The aim is to find the strain along [001] under uniaxial stress that brings the transverse strain of Fe7Co5Ni2 (P2/m) to 0.58 %, to within 0.09 %. Each run is a calculation with EAM in LAMMPS. Calculations are available only at -2, -1, +1 and +2 %.

A first run at +2 % yields −0.87 %. The value found up to this point is too low. A crystal that is stretched in one direction usually shrinks across it, so the search moves to +1 %, where the result is −0.43 %. A straight line through the last two runs reaches the target at about −1.3 %. The nearest available setting is −1 %, which gives 0.42 %. Going further in the same direction, the next run is at −2 %, which gives 0.85 %. Neither −2 % nor −1 % gives a result within the tolerance, even though they are neighbours and the target of 0.58 % lies between their results. The closer one is −1 %, at 0.42 %. A straight-line estimate puts the target at about −1.4 %.